The search seeks, among 10 crystals of space group R3m that contain carbon, one with a density of states near the Fermi level of 0.448 states/eV per atom to within 0.010 states/eV per atom, calculating each candidate in turn with r2SCAN in the unnamed plane-wave code. The calculations use structures relaxed earlier with LDA.

The table lists the known mean atomic mass of every candidate.

<table>
<tr><th>candidate</th><th>mean atomic mass (u)</th></tr>
<tr><td>SiPb2C</td><td>113.6</td></tr>
<tr><td>Si3Ge2Sn2C3</td><td>50.3</td></tr>
<tr><td>Si3Sn2Pb2C3</td><td>77.2</td></tr>
<tr><td>Hf3Ge2Sn2C3</td><td>95.4</td></tr>
<tr><td>Hf2Sn2Pb3C3</td><td>125.2</td></tr>
<tr><td>SiSn2C</td><td>69.4</td></tr>
<tr><td>Nb3Ge2Sn2C3</td><td>69.7</td></tr>
<tr><td>Si3Ge3Sn2C2</td><td>56.4</td></tr>
<tr><td>Ti2Sn2Pb3C3</td><td>99.1</td></tr>
<tr><td>SiGe2C</td><td>46.3</td></tr>
</table>

The choice is guided by earlier results for crystals of space group R3m that contain carbon, in which the density of states near the Fermi level is mostly higher where the mean atomic mass is higher. For Si3Ge3Sn2C2, the first candidate, the density of states near the Fermi level comes out as 0.157 states/eV per atom. Too low, so the search turns to a higher mean atomic mass, choosing Ti2Sn2Pb3C3 (99.1 u), which gives 0.443 states/eV per atom. This meets the target of 0.448 states/eV per atom within the tolerance, so the crystal is the one looked for.